## The pressure required for a given volume per atom of CsCdCl3 (cubic perovskite)

Calculations with r2SCAN in VASP 6.6.1 are used to find the pressure at which the volume per atom of CsCdCl3 (cubic perovskite) comes to 28.58 Å³, allowing a deviation of 0.07 Å³. It should be understood that results can be obtained solely at 0, 0.5, 1 and 1.5 GPa.

The first run, at 0 GPa, gives 29.10 Å³.

The value obtained so far is too high. Since pressure lowers the volume per atom, the next run is made at 0.5 GPa, which gives 28.71 Å³.

Proceeding further in the same direction, the next run is made at 1 GPa. It gives 28.35 Å³.

For the neighbouring settings 0.5 GPa and 1 GPa, the results lie on either side of the target of 28.58 Å³. Neither is close enough to it. A linear estimate puts the target at about 0.68 GPa, and the closest of the available settings is 0.5 GPa, which gives 28.71 Å³.